Target: an electronic permittivity of 2.399, within 0.200. Candidates: 11 crystals of three elements. Method: r2SCAN in the unnamed plane-wave code, one crystal per run. For each candidate we already have the band gap from previous calculations, as listed here:

\begin{tabular}{lrr}
\hline
candidate & structure & band gap (eV) \\
\hline
CsCaF3 & cubic perovskite & 8.046 \\
ScGa5N6 & R3 & 2.636 \\
ZnGeO3 & R3c & 2.455 \\
LaLuF6 & P2/m & 7.096 \\
CsTlO & C2/m & 1.792 \\
BaSnS2 & P2\_1/c & 1.990 \\
Al2TeSe4 & I4/m & 1.714 \\
YGaO3 & R-3c & 4.938 \\
K3NbO8 & I-42m & 3.296 \\
Ge3SnS8 & C2 & 2.652 \\
RbBF4 & Cmcm & 8.436 \\
\hline
\end{tabular}

For crystals of three elements, previous results indicate that the electronic permittivity mostly falls as the band gap rises: a larger band gap tends to mean a lower electronic permittivity. The choice of candidate follows this trend.

The first candidate is Al2TeSe4, and its electronic permittivity comes out at 7.581.

That is above the target, so the next candidate should have a larger band gap: CsCaF3, whose band gap is 8.046 eV. It gives 2.272.

This is close enough to the target, and the search among the candidates ends here after two runs.